## The in-plane stress of Si2GeSn3 (P3m1) as a function of biaxial strain in the (10-10) plane

At what biaxial strain in the (10-10) plane is the in-plane stress of Si2GeSn3 (P3m1) equal to −0.61 GPa, within 0.10 GPa? We settle this with PBE calculations in GPAW. In this set of calculations, runs are possible at -1, -0.5, +0.5 and +1 % and nowhere in between.

Starting at +0.5 %, we obtain 0.51 GPa.

So far the result is too high. We know that more stretching needs more tensile stress. That points us to −0.5 %, and this run gives −0.56 GPa. This lands close enough to −0.61 GPa, and we stop.